### Screening crystals that contain aluminium for a target elastic constant C44

The question was which of these 12 crystals that contain aluminium has an elastic constant C44 of 25.3 GPa, give or take 5.0 GPa. I ran the candidates one by one with PBEsol in the unnamed plane-wave code. Earlier calculations give the formation energy for each candidate:

```
candidate      structure  formation energy (eV/atom)
SrMg2AlIn           I4mm                     -0.2183
AlGa4As2P3           R3m                     -0.3928
Al3Mo4            P6/mmm                     -0.1222
Al2Ir              P-62m                     -0.7549
AlCuAu      half-Heusler                     -0.1018
Ti3Al2Mo3            R32                     -0.2672
Al2InN3            P-3m1                     -0.7215
TiAlN2             P-4m2                     -1.2853
Mg2AlAuTe4         I-42m                     -0.5168
Nb3AlC2         P6_3/mmc                     -0.6382
Al3Cd              P-6m2                      0.0620
VAlN2              P-4m2                     -0.9721
```

For crystals that contain aluminium, earlier results show a clear trend. A higher formation energy usually means a lower elastic constant C44. So I picked candidates with that in mind.

The first candidate was Al2Ir. Its elastic constant C44 came out at 68.7 GPa. The value was too high, so the next candidate needed a higher formation energy. AlGa4As2P3 has -0.3928 eV/atom. Its result was 41.9 GPa. From the last two results, a linear estimate suggests a formation energy of about -0.1685 eV/atom. So I ran Al3Mo4, whose formation energy of -0.1222 eV/atom is closest. That gave 83.2 GPa. The result for Al3Mo4 moved away from the target, against the rule of thumb. So formation energy isn't all that counts. I carried on with the search. Because the last value is too high, the next candidate should have a higher formation energy. Al3Cd, at 0.0620 eV/atom, is chosen and yields 27.1 GPa. That matches 25.3 GPa within the tolerance. This is the one. It took four runs.